At which strain along [010] under uniaxial stress does the band gap of TiSnO4 (Pnc2) come to 5.037 eV, within 0.005 eV? Calculations with GLLB-SC in GPAW answer this. Before these calculations, the structures had been relaxed with another method, PBE. For this exercise, the available settings are limited to -2.4, -1.6, -0.8 and 0 %.

The first run, at 0 %, gives 5.137 eV.

Since the starting setting was an extreme one and its result came out too high, the search can only move in one direction. Trying -0.8 % gives 5.105 eV.

Drawing a straight line through the last two results gives an estimate of about -2.50 %. We run at -2.4 %, the nearest available setting, and get 5.040 eV.

So the answer is -2.4 %, where the value is 5.040 eV. It took three runs to reach 5.037 eV.

In the table that follows, the runs described above are given in the same order as they were run.

```
strain (%)  band gap (eV)
0                   5.137
-0.8                5.105
-2.4                5.040
```